# A target minimum direct gap among crystals that contain bismuth

We search 12 crystals that contain bismuth for a minimum direct gap of 2.54 eV within 0.10 eV, calculating each candidate separately with HSE06@PBE in GPAW. All structures use geometries that PBE relaxed beforehand.

The following table gives the known mean atomic mass for all candidates.

```
candidate            mean atomic mass (u)
BiF3 (Fm-3m)                         66.5
KYTaBiO6 (P4mm)                      61.4
SrMg2Bi2 (P-3m1)                    110.8
Au2BiAsO8 (C2)                       67.2
AuSn2BiO6 (Pmm2)                     73.9
Ge2BiSbTeSe4 (Cm)                   102.2
KHf2BiO6 (C2/m)                      70.1
Cs2InBiBrCl5 (I4mm)                  84.7
NaZr2BiO6 (P4mm)                     51.0
Ba2Bi2O5 (P2_1/c)                    85.8
Ba2TaBiO6 (Pmm2)                     76.1
RbAgBi2O4 (C2)                       84.4
```

Earlier results for crystals that contain bismuth show that those with a higher mean atomic mass mostly have a smaller minimum direct gap. This guides the choice among the candidates.

The first candidate is AuSn2BiO6, with a minimum direct gap of 1.52 eV. Too low, so we choose KYTaBiO6, whose mean atomic mass is lower at 61.4 u. Its result is 3.56 eV. A straight line through the last two results puts the target at a mean atomic mass of about 67.7 u. Among the remaining candidates, Au2BiAsO8 comes nearest (67.2 u), and it gives 2.53 eV. This crystal reaches the target of 2.54 eV within the tolerance, and the search stops.